We sought the share of Zr replaced by Ti at which the lattice parameter c of YZr2Hf (Pmm2) reaches 5.7181 Å, within 0.0050 Å. The lattice parameter c was calculated with AM05 in SIESTA. Only 0, 25, 50, 75 and 100 % are available as settings for the runs.

We started at 75 %. This gives 5.6388 Å. Too low. The next run, at 100 %, shows which way to go: it gives 5.6083 Å. A straight line through the last two runs reaches the target at about 10 %. The nearest available setting is 0 %, which gives 5.7180 Å. This is within the tolerance, and the search ends.